Finding the pressure that gives ZnSnAs2 (I-42d) a target lattice parameter a

For ZnSnAs2 (I-42d), the lattice parameter a should come to 5.8275 Å, within 0.0090 Å. Calculations with PET-OMat-S in UPET 0.3.1 determine the pressure needed. Calculations are available only at the following settings: 0, 1.5, 3 and 6 GPa.

The first run, at 0 GPa, gives 5.9360 Å.

The value so far is too high. Since pressure usually shortens the lattice parameters, the next run moves to 1.5 GPa, which gives 5.8800 Å.

A straight line through the last two runs reaches the target at about 2.9 GPa. The nearest available setting is 3 GPa, which gives 5.8312 Å.

This lies within the tolerance of the target, so the search ends after three runs.